### Adjusting thickness of a film with (001) faces to reach a target work function in ZrTe (Pnma)

Calculations at the PBE level in VASP are used here to find at which thickness of a film with (001) faces the work function of ZrTe (Pnma) equals 4.01 eV, within 0.01 eV. At present, the calculations can be carried out at 3.5, 7, 10.5 and 14.1 Å only.

The first run, at 14.1 Å, gives 3.77 eV. Too low at the extreme setting means the remaining settings are all on one side. The next run uses 7 Å and returns 3.85 eV. That step went the right way but not far enough, so the next run is at 3.5 Å. It gives 4.01 eV. That is close enough to 4.01 eV, and the search stops after three runs.